Looking through crystals that contain silicon for a set value of elastic constant C11

The question: which of 10 crystals that contain silicon has an elastic constant C11 of 333.9 GPa, within 5.0 GPa? We calculate the elastic constant C11 with SevenNet-0 in SevenNet 0.13.0, one candidate at a time.

The table lists the mean nearest-neighbour distance of each candidate, as known from earlier calculations.

| candidate | structure | mean nearest-neighbour distance (Å) |
|---|---|---|
| ErMnCoSi2 | I-4m2 | 2.45 |
| Si6GeSnC6 | R3m | 1.95 |
| TaSi2C3 | P3m1 | 1.93 |
| CoNi2RuSi8 | R3m | 2.33 |
| ZnSiN2 | P-6m2 | 1.97 |
| Fe13Si3 | Pm-3m | 2.44 |
| Ni3Si5As | P3m1 | 2.33 |
| HfSi4Ge5 | I-4m2 | 2.44 |
| AlCo4Si | P-6m2 | 2.33 |
| Co3NiSiGe | P3m1 | 2.34 |

For crystals that contain silicon, earlier results suggest a simple rule: a larger mean nearest-neighbour distance mostly means a lower elastic constant C11. We follow it here. We begin with HfSi4Ge5, which gives 104.9 GPa. Since the result is below the target, we pick TaSi2C3, with a smaller mean nearest-neighbour distance of 1.93 Å. Result: 331.6 GPa. So this is the crystal we wanted, and the search ends here.